**Sifting through crystals of space group I-4 in pursuit of a given mean nearest-neighbour distance**

Which of 10 crystals of space group I-4 has a mean nearest-neighbour distance of 2.4498 Å, to within 0.0300 Å? To find out, the mean nearest-neighbour distance is calculated for one candidate at a time with LDA in VASP. For every candidate, the mean atomic mass is known in advance:

\begin{tabular}{lr}
\hline
candidate & mean atomic mass (u) \\
\hline
Cu2ZnSnS4 & 54.93 \\
Zr5SiN8 & 42.59 \\
YInAg2Te4 & 116.23 \\
MgZnHg2Te4 & 125.16 \\
ZrHf2TiO8 & 52.01 \\
GeSnTe4 & 116.96 \\
HfHg2Se4 & 127.94 \\
In4Sb2AsP & 101.09 \\
Al4Sb2AsP & 57.17 \\
Ga4Sb2AsP & 78.54 \\
\hline
\end{tabular}

Looking at earlier results for crystals of space group I-4, a higher mean atomic mass generally comes with a larger mean nearest-neighbour distance. This trend, limited to crystals of space group I-4, shapes the search. We start with ZrHf2TiO8, which gives 1.9614 Å. The last result is too low. Going to a higher mean atomic mass means GeSnTe4, with 116.96 u, and its result is 2.6408 Å. A straight line through the last two points suggests a mean atomic mass near 98.70 u. Of those left, In4Sb2AsP (101.09 u) comes closest, and yields 2.6157 Å. That is too high, so the next candidate should have a lower mean atomic mass: Ga4Sb2AsP, with 78.54 u. It gives 2.4312 Å. With that result, the search has found its crystal, after four runs.